The minimum direct gap of SnSiO4 (Cmmm) as a function of biaxial strain in the (001) plane

The aim is to find, by calculation with PBE in Quantum ESPRESSO 7.5, the biaxial strain in the (001) plane for which the minimum direct gap of SnSiO4 (Cmmm) equals 2.003 eV within 0.010 eV. For the structures themselves, a prior relaxation with PBEsol was used. Calculations are available at -0.5, 0, +0.5 and +1 % and at no other settings.

The search opens with a run at 0 %, which gives 2.167 eV. The value exceeds the target, but one run alone does not reveal which way the setting should change. A second run at +1 % gives 2.009 eV. The target of 2.003 eV is thereby met within the tolerance, after two runs in all.